Question: at which biaxial strain in the (100) plane does the volume per atom of RbN3 (P4/mmm) reach 19.188 Å³, within 0.070 Å³? Calculations with r2SCAN in GPAW are used to answer it. Runs are available only at -1.5, 0, +1.5 and +3 %.

A first calculation at 0 % returns 19.394 Å³. The value so far is too high. Since stretching a crystal usually gives it more volume, the next run moves to -1.5 %, which gives 19.028 Å³. The search ends without a match. The target of 19.188 Å³ lies between the results for -1.5 % and 0 %, two neighbouring settings, but neither is within tolerance. The closest is -1.5 %, with 19.028 Å³. A straight line between the two results reaches the target at about -0.8 %.